### A target band gap: choosing among crystals of space group P-4m2

We look for a band gap of 2.237 eV, within 0.090 eV, among 10 crystals of space group P-4m2, calculating one candidate at a time with PW91 in FLEUR MaX-R8.1. The structures themselves were relaxed with PBEsol, not with the method used for the values.

We already have the mean atomic mass for all of them, as listed below.

| candidate | mean atomic mass (u) |
|---|---|
| RuW7 | 173.5 |
| Ga3AlAs4 | 67.0 |
| LuMgGa3In3 | 94.1 |
| Cd2TeSe | 107.8 |
| AlBAs2 | 46.9 |
| GaAlN2 | 31.2 |
| HfSnO4 | 60.2 |
| NbAlO4 | 30.6 |
| GaInSb2 | 107.0 |
| TaW7 | 183.5 |

In earlier results for crystals of space group P-4m2, the band gap mostly falls as the mean atomic mass rises, so a higher mean atomic mass points to a smaller band gap. This guides our choice.

Candidate one is Ga3AlAs4, and its band gap is 0.671 eV.

That is too low, so the next crystal should have a lower mean atomic mass: NbAlO4, with 30.6 u. It gives 2.286 eV.

That is close enough to the target of 2.237 eV, so this crystal is the answer.